The search seeks, among 14 films that contain silicon, one with a work function of 4.492 eV to within 0.060 eV, calculating each candidate in turn with LDA in VASP.

The mean nearest-neighbour distance of each candidate, known from earlier calculations, is listed below.

```
candidate        crystal structure    film  mean nearest-neighbour distance (Å)
WSi2(110)                   I4/mmm   4.5 Å                                 2.52
TiCoNi2Si2(010)             Pmc2_1   6.8 Å                                 2.29
W2MoSi5Ge(010)                Fmm2  20.4 Å                                 2.55
MnSi(001)                    P2_13   6.7 Å                                 2.30
MoSi2(0001)                 P6_222   8.8 Å                                 2.47
La2NiSi3(11-20)              P-6m2   6.0 Å                                 2.52
TiSi(100)                     Cmmm   9.0 Å                                 2.60
CoNiSi4(001)                  C2/m  12.8 Å                                 2.27
NiPdSiGe(010)               Pmc2_1  17.7 Å                                 2.33
CoNiSi2(010)                Pmn2_1  15.4 Å                                 2.24
WMo2Si6(001)                  C222  19.6 Å                                 2.51
PdPtSi2(010)                Pmn2_1   5.5 Å                                 2.38
SrCuAgSi(11-20)                R3m   8.4 Å                                 2.57
NaAlSi(100)                 P4/nmm  10.2 Å                                 2.67
```

In earlier results for films that contain silicon, those with a larger mean nearest-neighbour distance mostly showed a smaller work function. Candidates are chosen with this in mind.

Calculation begins with NaAlSi(100), whose work function is 3.780 eV. Since the value is too low, MoSi2(0001) follows, with its smaller mean nearest-neighbour distance of 2.47 Å. The result is 4.472 eV. The search ends here, as this crystal fulfils the requirement.